**Finding the biaxial strain in the (001) plane that gives Si7Ge3 (Imm2) a chosen minimum direct gap**

Our question is at what biaxial strain in the (001) plane the minimum direct gap of Si7Ge3 (Imm2) reaches 0.570 eV, allowing a tolerance of 0.020 eV. To answer it, we run calculations with PBE in GPAW 26.7.0 with local orbitals. For these calculations we started from crystal structures that had been relaxed with r2SCAN. Only -1.5, 0, +1.5 and +3 % are available as settings for the runs, and any answer must be chosen from among them.

A first run at 0 % gives us 0.908 eV. The value is above the target. Since one run does not show the direction, we try -1.5 % next and get 0.933 eV. Moving that way took us further from the target, so we try +1.5 % on the other side instead and get 0.798 eV. That step helped, though not enough. Going further, to +3 %, we get 0.578 eV. The result lies within the tolerance, which means the search is finished. Reaching 0.570 eV took four runs.